Target mean nearest-neighbour distance for NiPtSi2 (Pm) and the share of Ni replaced by Pd that gets there

Aim: find the share of Ni replaced by Pd at which NiPtSi2 (Pm) has a mean nearest-neighbour distance of 2.4370 Å, within 0.0040 Å. The runs use PET-OMat-S in UPET 0.3.1. The set-up allows 0, 25, 50, 75 and 100 % only, so any answer has to come from one of these.

Starting at 25 %, the result is 2.3704 Å. The value is below the target. With only one point the direction is unknown, so we try 50 %, which gives 2.3914 Å. Right direction, too short a step. Moving on to 75 % gives 2.4130 Å. That step helped but fell short, and the next run goes on to 100 %. Result: 2.4397 Å. This meets the target of 2.4370 Å to within the tolerance, and the search ends. Between the runs, an interpolation puts the exact value of 2.4370 Å at about 97.5 %.

The runs above are tabulated here in the sequence they were done.

```
share replaced (%),mean nearest-neighbour distance (Å)
25,2.3704
50,2.3914
75,2.4130
100,2.4397
```